At which thickness of a film with (11-20) faces does the minimum direct gap of MgZnHgTe3 (P3m1) reach 2.09 eV, within 0.04 eV? This is answered by calculations with PBE+D3 in VASP 6.6.1. Structural relaxation preceded the calculations and was done with PBEsol. For this question, the available settings are 4.5, 6.7, 9 and 11.2 Å only.

We begin at 9 Å, which yields 1.45 eV. The target is higher than this. A second run, at 6.7 Å, is needed to see in which direction to proceed, and it gives 1.54 eV. Since the last step did not go far enough, the search proceeds to 4.5 Å, where the result is 2.06 eV. Since this value is within the tolerance, no further run is needed. In total, the search took three runs.